## Volume per atom of Al2Ru (Fddd) as a function of strain along [010] under uniaxial stress

The goal is a volume per atom of 13.585 Å³ for Al2Ru (Fddd), within 0.010 Å³. The setting varied is the strain along [010] under uniaxial stress. Calculations use HISS in the unnamed code. Calculations are restricted to the settings -1.5, -0.75, 0, +0.75 and +1.5 %.

At +0.75 %, the first run gives 13.520 Å³.

The current value is too low. It is known that stretching a crystal usually gives it more volume. The search therefore moves to +1.5 %, which gives 13.588 Å³. The target of 13.585 Å³ is reached within the tolerance. The search stops after two runs.